Search for the thickness of a film with (010) faces at which Mg4Te3Se (Cm) reaches a target mean nearest-neighbour distance

The thickness of a film with (010) faces at which the mean nearest-neighbour distance of Mg4Te3Se (Cm) equals 2.677 Å within 0.002 Å is sought. Calculations are carried out with PET-OMat-S in UPET 0.3.1. Calculations can be performed only at 4.5, 6.8, 9 and 11.3 Å.

A first calculation at 6.8 Å yields 2.666 Å. The result is too low, and one run does not show which way the setting should be changed. A second run is therefore made at 4.5 Å, giving 2.638 Å. The last step went in the wrong direction, so the next run is made on the other side, at 11.3 Å. It gives 2.677 Å. The target is thereby met within the tolerance, so no further runs are made.